For TiAu4 (I4/m), we search for the strain along [100] under uniaxial stress that gives a mean nearest-neighbour distance of 2.8408 Å, with a tolerance of 0.0004 Å. The calculations use MACE-MPA-0 in MACE 0.3.16. The settings we are able to run are -1.5, -0.75, 0, +0.75 and +1.5 %, and no others.

Starting at -0.75 %, we obtain 2.8419 Å. That is too high. One run does not tell us which way to go, so we make a second run at +0.75 %, which gives 2.8379 Å. A linear estimate from the last two runs points to about -0.34 %. We take 0 %, the closest available setting, and get 2.8407 Å. That is close enough to 2.8408 Å, and the search ends after three runs.